ZrHfCN (P4/mmm): the pressure required for a prescribed mean nearest-neighbour distance

The aim was to find the pressure that brings the mean nearest-neighbour distance of ZrHfCN (P4/mmm) to 2.285 Å, within a tolerance of 0.001 Å, on the basis of PBEsol calculations carried out in VASP 6.6.1. Runs can be carried out only at 0, 1.5, 3 and 4.5 GPa, with no intermediate settings.

A first calculation at 0 GPa gives a value of 2.289 Å. It is known that pressure usually brings the atoms closer together. As the value reached so far is too high, the search moves to the side this points to, where 1.5 GPa gives 2.285 Å. This value is within the tolerance, so the search ends after two runs.